Which of 13 crystals that contain fluorine has a minimum direct gap of 5.056 eV, within 0.200 eV? The minimum direct gap is calculated for one candidate at a time, with PBE in GPAW. Before the calculations, all structures were relaxed with PBEsol.

The table below gives the known mean atomic mass of every candidate.

| candidate | structure | mean atomic mass (u) |
|---|---|---|
| BeF2 | P3_121 | 15.67 |
| ScAgF4 | P4/mmm | 38.14 |
| CsBrF6 | R-3 | 40.85 |
| KAl2TlF8 | Cmmm | 37.45 |
| CsCdF3 | cubic perovskite | 60.46 |
| CaPbF4 | P2_1/m | 53.88 |
| PbF2 | P4_12_12 | 81.73 |
| CsCaF3 | cubic perovskite | 46.00 |
| LiAuF6 | R-3 | 39.74 |
| Li2HfF6 | P-31m | 34.04 |
| MgZnCd2F8 | Immm | 38.87 |
| LiF | rock salt | 12.97 |
| BeF2 | fluorite | 15.67 |

Earlier results for crystals that contain fluorine suggest a rule. A higher mean atomic mass mostly comes with a smaller minimum direct gap. Candidates were chosen with this in mind.

The first calculation, for BeF2 (P3_121), gives 8.460 eV. This exceeds the target. CsCaF3 is chosen next, since its mean atomic mass of 46.00 u is higher. The result is 7.308 eV. This is too high. A crystal with a higher mean atomic mass is next. This is CsCdF3, with a mean atomic mass of 60.46 u. It gives 4.580 eV. By a linear estimate, the target lies at a mean atomic mass of about 57.94 u. The nearest candidate left is CaPbF4 (53.88 u). It gives 5.031 eV. The crystal meets the condition. The search took four runs.